Reaching a target net spin moment per atom in Fe2Ni (I4/mmm) through the thickness of a film with (110) faces

The task is to find the thickness of a film with (110) faces that gives Fe2Ni (I4/mmm) a net spin moment per atom of 2.021 μB within 0.009 μB. Each run is a PBEsol calculation in SIESTA 5.4.2. We can run the calculations at 3.5, 5.2, 6.9 and 8.6 Å and at no other setting.

I started at 3.5 Å, which gives 2.172 μB.

The opening run was at the limit of the settings and gave too high a value. All other settings are therefore on the same side, and 5.2 Å came next. It returned 2.078 μB.

The change was in the right direction but fell short, so I continued to 6.9 Å, which gives 2.024 μB.

The value is acceptably close to 2.021 μB, so no further runs are needed.